Target uniaxial stress for SrTi2PbO6 (Fm-3m): search over strain along [111] under uniaxial stress

Task: find the strain along [111] under uniaxial stress at which the uniaxial stress of SrTi2PbO6 (Fm-3m) reaches 3.74 GPa, within 0.40 GPa. Each run calculates the uniaxial stress with PBE in VASP 6.6.1. Runs are possible only at -1.5, -0.75, +0.75 and +1.5 %.

At +0.75 %, the first calculation gives 1.91 GPa.

The value is too low, and more stretching needs more tensile stress. The next setting is therefore +1.5 %, with a result of 3.77 GPa.

This is within the tolerance, so the search ends.

Interpolated setting for exactly 3.74 GPa: about +1.488 %.